Among 10 crystals that contain aluminium, which one has a band gap of 5.1 eV, within 0.2 eV? Calculations with LAK in VASP 6.6.1 check one candidate at a time. Before these calculations, the structures were relaxed with r2SCAN. The mean atomic mass of each candidate is already known:

\begin{tabular}{lr}
\hline
candidate & mean atomic mass (u) \\
\hline
Zr3Hf3AlSn (R-3) & 119.35 \\
Al5GaSb3As3 (P3m1) & 66.22 \\
Sc2Al2Ga2InN7 (Imm2) & 35.44 \\
AlGa2BSb4 (Cm) & 83.03 \\
Mg2Sc3AlO8 (R-3m) & 24.18 \\
Y2Al3B3N8 (Pm) & 25.20 \\
Y3AlO6 (R-3) & 38.97 \\
Sc3Al2InN6 (Cm) & 32.31 \\
Al2InBP4 (Cm) & 37.94 \\
Al4RhRu3 (P4/mmm) & 64.26 \\
\hline
\end{tabular}

The rule for crystals that contain aluminium is simple. A higher mean atomic mass mostly comes with a smaller band gap. So mean atomic mass guides the search.

First candidate: Al2InBP4. Result: 1.0 eV.

That is too low. So a crystal with a lower mean atomic mass is next: Mg2Sc3AlO8, with 24.18 u. It gives 5.0 eV.

This crystal matches the target. The search ends.